The search covers 8 crystals of space group I-4m2. The goal is a band gap of 6.721 eV, within 0.200 eV. Each candidate is calculated in turn with mBJ in VASP 6.6.1. The geometries come from an earlier relaxation with PBE. The mean atomic mass of each candidate is listed below. These values are already known.

| candidate | mean atomic mass (u) |
|---|---|
| Al3As2P | 44 |
| Zr2SiSnO8 | 38 |
| Hf2SiPbO8 | 60 |
| Hf2TiSiO8 | 47 |
| In3As2P | 88 |
| CsAlH4 | 27 |
| Ga3As2P | 65 |
| Al2Ga3Sb2As3 | 73 |

For crystals of space group I-4m2, earlier results link mean atomic mass and band gap. A higher mean atomic mass usually comes with a smaller band gap. The next candidate is chosen on this basis. The first calculation, for Hf2TiSiO8, gives 4.730 eV. Since this falls short of the target, the search moves to a lower mean atomic mass. CsAlH4 has 27 u and gives 6.712 eV. This crystal is the one sought. No further candidates need checking.